Using SCAN in GPAW, I search for the pressure at which the band gap of CsI (CsCl type) equals 4.302 eV, within 0.020 eV. For this question, I am limited to 0, 2, 4 and 8 GPa.

My first run is at 0 GPa. The result is 4.476 eV.

Since I began at an extreme setting and the value was too high, every remaining candidate lies on one side of it. I therefore move to 2 GPa and obtain 4.457 eV.

The direction was right and the step too small. At 4 GPa, further on, the value is 4.296 eV.

The result is close enough to the target, so I end the search after three runs.